**Ge5Sn3 (P3m1): choice of pressure for a target density**

The target is a density of 5.50 g/cm³ for Ge5Sn3 (P3m1), with a tolerance of 0.01 g/cm³. The setting varied is pressure. Each run is an r2SCAN calculation in VASP. Calculations can be run at 0, 0.5, 1 and 2 GPa and at no other settings.

Starting at 0 GPa gives a value of 5.45 g/cm³. The value so far is too low. It is known that pressure raises the density. The next setting is therefore 0.5 GPa. It gives 5.50 g/cm³. The result meets the target within the tolerance. No further runs are needed.